# KGdIr2S6 (P4/mmm): pressure required for a given lattice parameter a

Objective: a lattice parameter a of 4.5948 Å ± 0.0040 Å for KGdIr2S6 (P4/mmm), reached by adjusting the pressure. Method: PBE, run in the unnamed code. The search is confined to 0, 1, 2 and 4 GPa, since runs are possible at these settings only.

A first run at 0 GPa gives a value of 4.6194 Å.

The result so far is too high, and pressure usually shortens the lattice parameters. On that basis the search continues with 2 GPa, which returns 4.5738 Å.

A straight line through the two latest points meets the target near 1.1 GPa, so 1 GPa is chosen. Result: 4.5963 Å.

That meets the target of 4.5948 Å within the set tolerance, so no further runs are needed.